**Matching a wanted mean nearest-neighbour distance within crystals of space group R3m**

PBEsol calculations in VASP 6.6.1, one candidate at a time, are used to find which of 9 crystals of space group R3m has a mean nearest-neighbour distance of 2.140 Å to within 0.020 Å.

Each candidate's mean atomic mass is known in advance, as follows:

| candidate | mean atomic mass (u) |
|---|---|
| AlGa2BN4 | 29.2 |
| Al7AsP6 | 32.1 |
| AuSbTe2 | 143.5 |
| ZrTiWC2 | 69.4 |
| Hf6GeSnC6 | 95.3 |
| Si7Ge | 33.7 |
| Zn2CuAuGe2 | 89.4 |
| AlSb6As3P4 | 79.0 |
| AlGaIn2As4 | 78.3 |

For crystals of space group R3m, earlier results link mean atomic mass and mean nearest-neighbour distance: where the mean atomic mass is higher, the mean nearest-neighbour distance is mostly larger as well. This sets the order of the search. First candidate: AuSbTe2, mean nearest-neighbour distance 2.870 Å. The result is too high. Moving to a lower mean atomic mass, ZrTiWC2 at 69.4 u gives 2.149 Å. This crystal is the one that was looked for, and the search ends.